At which share of Ni replaced by Pd does the density of FeNiB2 (Pmn2_1) reach 8.15 g/cm³, within 0.06 g/cm³? We answer this with revPBE calculations in the unnamed code. Our choice is restricted to 0, 25, 75 and 100 %, because these are the only settings at which a run can be done.

We begin with 25 %, which gives 7.37 g/cm³. Since the result is too low and one run gives no direction, we add a run at 0 %. It gives 7.05 g/cm³. A linear estimate from the last two runs puts the target near 86 %. We run at 75 %, the closest available setting, and get 7.98 g/cm³. A straight line through the last two runs reaches the target at about 89 %. The nearest setting available is 100 %, and it gives 8.27 g/cm³. No available setting meets the target. The neighbouring settings 75 % and 100 % bracket 8.15 g/cm³, yet neither result is within the tolerance. We keep 100 % as the closest, with 8.27 g/cm³, and note that a straight line between the two results crosses 8.15 g/cm³ at about 90 %.

The following table summarises the runs discussed so far, from first to last.

\begin{tabular}{lr}
\hline
share replaced (\%) & density (g/cm³) \\
\hline
25 & 7.37 \\
0 & 7.05 \\
75 & 7.98 \\
100 & 8.27 \\
\hline
\end{tabular}